# Dependence of the mean nearest-neighbour distance of TiWSi2 (Pmc2_1) on strain along [010] under uniaxial stress

Target: a mean nearest-neighbour distance of 2.491 Å ± 0.001 Å for TiWSi2 (Pmc2_1). Parameter varied: strain along [010] under uniaxial stress. Method: PBEsol, VASP 6.6.1. Calculations can be carried out at the following settings only: -1.5, -0.75, 0, +0.75 and +1.5 %.

First setting: 0 %. Result: 2.484 Å. At this stage the result is too low, and stretching a crystal usually moves its atoms apart. Setting +1.5 % is therefore run next. It gives 2.498 Å. On a linear estimate the target lies at about +0.75 %. Of the settings available, +0.75 % is nearest. It gives 2.491 Å. This is within the tolerance, and the search ends.